# Setting the lattice parameter a of GaIn4As5 (Cm) by adjustment of the share of In replaced by Al

Calculations with UPET, using PET-MAD-S 1.6+D3(BJ), are employed to determine the share of In replaced by Al at which the lattice parameter a of GaIn4As5 (Cm) equals 7.1437 Å to within 0.0200 Å. Calculations are, however, available only at 0, 37.5, 50, 75 and 100 %, so the answer must be drawn from these settings alone.

The calculation at 75 % returns 7.0245 Å. The value falls short of the target. Since one run alone does not reveal the direction of change, a further calculation is performed at 100 %, yielding 6.9201 Å. Drawing a straight line through the two most recent results, one expects the target at roughly 46 %. At 50 %, the nearest available setting, the value is 7.1338 Å. As this is within the tolerance of the target, the search is complete, having required three runs in all.